### Setting the mean nearest-neighbour distance of ZnCdSe2 (Cm) by variation of thickness of a film with (010) faces

The aim was to find the thickness of a film with (010) faces at which the mean nearest-neighbour distance of ZnCdSe2 (Cm) reached 2.4980 Å, within 0.0010 Å. This was determined by calculations with SevenNet-0 in SevenNet 0.13.0. Only the settings 4.1, 6.2, 8.3 and 10.3 Å were accessible to the calculations.

Starting at 6.2 Å, the calculation gave a value of 2.4948 Å.
The result fell short of the target. With only one run, the direction of change was not yet known, so a further run was made at 8.3 Å, which gave 2.4981 Å.
The value was within the tolerance, so the search concluded after two runs.